In this section I look among 9 crystals of space group C2/c for one whose mean nearest-neighbour distance is 2.101 Å, to within 0.010 Å. Each candidate was calculated in turn with HSE06, using VASP 6.6.1.

The table below gives the mean atomic mass of every candidate, which was known before the search began.

```
candidate	mean atomic mass (u)
CaGe2O5	33.17
LiInSi2O6	27.39
CaPb2O5	66.81
SrCa2Te3	91.76
CaSi2O5	22.03
Ta2O5	63.13
BiO2	80.33
LaYSi2O7	36.00
CaSn2O5	44.69
```

In earlier results for crystals of space group C2/c, the mean atomic mass and the mean nearest-neighbour distance have mostly risen together, a higher mean atomic mass going with a larger mean nearest-neighbour distance. I follow this trend in picking the next candidate.

For CaSi2O5, the first candidate, I obtain 1.730 Å. This is too low, so I turned to a crystal with a higher mean atomic mass: LaYSi2O7, whose mean atomic mass is 36.00 u. It gives 1.750 Å. Since the value falls short of the target, the next candidate should have a higher mean atomic mass. I chose Ta2O5 (63.13 u) and obtained 1.890 Å. Too low. The next choice is therefore BiO2, with a higher mean atomic mass of 80.33 u. Its result is 2.097 Å. This is the crystal I was looking for, so the search ends here, after four runs.